Sought is the crystal among 11 crystals that contain oxygen with a density of 5.027 g/cm³, within 0.100 g/cm³. The density is calculated one candidate at a time with PET-OMat-S in UPET 0.3.1. Known values of the mean atomic mass for all candidates are as follows.

```
candidate   structure  mean atomic mass (u)
Hf2NbFeO8        Cmm2                    53
CrNiC2O6          R-3                    23
BaNaCeAsO6      F-43m                    47
SiGeN2O            Cm                    29
LaAl2SbO6          R3                    41
CeH3O3         P6_3/m                    27
TiO              C2/m                    32
ZrWO4              Pc                    57
Y2AlBiO6        Fm-3m                    51
CaTi2PbSO5       Amm2                    46
Nb2B2SO7           Cm                    29
```

Among crystals that contain oxygen, a higher mean atomic mass has mostly been found together with a higher density in earlier calculations, and the search is guided accordingly.

The first candidate is CeH3O3, with a density of 4.455 g/cm³. Since the value is too low, TiO is calculated next for its higher mean atomic mass of 32 u. The result is 4.881 g/cm³. Too low. A higher mean atomic mass is chosen next, that of CaTi2PbSO5 (46 u), which yields 4.987 g/cm³. The search among the crystals ends here, since this one fulfils the condition.